Control of the lattice parameter c of Al2Ga3InAs6 (P31m) by share of As replaced by N

We searched for the share of As replaced by N at which the lattice parameter c of Al2Ga3InAs6 (P31m) equals 5.311 Å to within 0.050 Å. All runs used PBEsol as implemented in VASP. No setting other than 0, 33.3, 66.7, 83.3 and 100 % is accessible to the calculations.

A first calculation at 66.7 % yielded 5.647 Å. Since one run alone gives no direction and the value was too high, a second run followed at 33.3 %. It yielded 6.180 Å. From the last two runs, a linear estimate puts the target at about 88 %. The run at the nearest setting, 83.3 %, yielded 5.451 Å. The last two runs define a straight line that meets the target at roughly 93 %. The nearest setting we could use was 100 %, and it gave 5.198 Å. The search ends without a suitable setting. The neighbouring settings 83.3 % and 100 % bracket the target of 5.311 Å. Both results lie outside the tolerance. The nearer result is 5.198 Å, obtained at 100 %. Linear interpolation places the target at about 93 %.